Which of 11 films that contain lithium has an electron affinity of 4.142 eV, within 0.100 eV? The electron affinity is calculated with PBEsol in GPAW 26.7.0, one candidate at a time.

Here is the band gap for each candidate, taken from earlier calculations.

| candidate | crystal structure | film | band gap (eV) |
|---|---|---|---|
| Li4BrCl3(010) | C2/m | 7.3 Å | 4.818 |
| Li2Cu4S3(001) | – | 8 Å, Li at the surface | 0.462 |
| LiScS2(11-20) | P-6m2 | 13.0 Å | 1.295 |
| LiGaSe2(110) | I-42d | 10.4 Å | 2.303 |
| NaLiCl2(110) | P4/mmm | 10.7 Å | 5.350 |
| Na3LiS4(11-20) | P-6m2 | 10.8 Å | 1.071 |
| Li2Se(111) | antifluorite | 3.4 Å | 3.136 |
| LiInSe2(110) | I-42d | 8.4 Å | 1.846 |
| LiI(110) | rock salt | 4.2 Å | 3.825 |
| Li2Ga2Se3S(010) | Cm | 9.8 Å | 1.033 |
| LiAlBr4(100) | Cmmm | 12.6 Å | 0.541 |

The choice is guided by a trend seen earlier for films that contain lithium: those with a larger band gap tend to have a smaller electron affinity.

1. For the first candidate, NaLiCl2(110), the calculated electron affinity is 1.395 eV.
2. The result is below the target. Moving to a smaller band gap, we try LiInSe2(110) (1.846 eV), which gives 4.165 eV.

That matches 4.142 eV closely enough, so this crystal is the one.